Calculations with PBEsol, run in VASP 6.6.1, are used to locate the strain along [001] under uniaxial stress at which the maximum zone-centre phonon frequency without LO shift of FeSe2 (Pnnm) comes to 333 cm⁻¹, with a tolerance of 1 cm⁻¹. Calculations are available at -2, -1, 0, +1 and +2 % and at no other settings.

At 0 %, the starting point, the result is 327 cm⁻¹.

Too low as it stands, the result leaves open which direction to take, so a second calculation follows at -1 %. It yields 333 cm⁻¹. That is close enough to the target of 333 cm⁻¹, so no further run is needed.